Sought: the pressure that brings the mean nearest-neighbour distance of AlInO3 (R3c) to 1.934 Å, within 0.002 Å. Each run uses MACE-MPA-0 in MACE. The available settings are 0, 5, 10 and 15 GPa. No other setting can be run.

The search begins at 0 GPa, with a result of 1.947 Å.

It is known that pressure usually brings the atoms closer together. Because the current value is too high, the next run used 10 GPa and obtained 1.920 Å.

A linear estimate puts the target at roughly 4.8 GPa, so the next run is at 5 GPa, the closest setting. It gives 1.933 Å.

This is within the tolerance. The search is complete after three runs.

Taken together, the runs form the sequence shown in the table below, from first to last.

<table>
<tr><th>pressure (GPa)</th><th>mean nearest-neighbour distance (Å)</th></tr>
<tr><td>0</td><td>1.947</td></tr>
<tr><td>10</td><td>1.920</td></tr>
<tr><td>5</td><td>1.933</td></tr>
</table>